Which of 13 crystals that contain cadmium has an effective electron mass of 0.64 mₑ, to within 0.01 mₑ? To answer this, the effective electron mass is calculated candidate by candidate with PBEsol, using VASP.

The following table lists the band gap of each candidate, as known from earlier calculations.

```
candidate           band gap (eV)
Ba4SrCdO6 (Pmmm)              1.8
Cd4TeSe2S (P-42m)             0.4
Zn3Cd5Se4S4 (Cm)              0.7
Zn3CdTe4 (Amm2)               0.9
Mg3CdTeSeS2 (Pmm2)            1.4
Al2CdTe2Se2 (Ama2)            0.6
CdPbTe2 (P3m1)                0.7
Sr3CdF8 (C2/m)                4.9
Cd3Se2S (I-4m2)               0.6
Zn3CdSe2S2 (Cmm2)             1.2
Mg2ZnCdSeS3 (Amm2)            1.5
Mg3ZnCd2Te6 (P31m)            1.3
In2CdSeS3 (P1)                1.2
```

For crystals that contain cadmium, earlier results indicate that a larger band gap mostly comes with a larger effective electron mass, so the next candidate is picked accordingly.

1. For CdPbTe2, with which the search opens, the result is 0.30 mₑ.
2. The result is below the target, so we continue with Mg2ZnCdSeS3, a candidate with a larger band gap (1.5 eV), and obtain 0.19 mₑ.
3. Contrary to the guiding rule, Mg2ZnCdSeS3 moved the result away from the target, indicating that more than the band gap is involved. We continue with the remaining candidates. Because the last result is too low, we move to Sr3CdF8, whose band gap of 4.9 eV is larger. The calculation yields 0.64 mₑ.

That agrees with the target of 0.64 mₑ closely enough, so this is the crystal in question, and the search stops.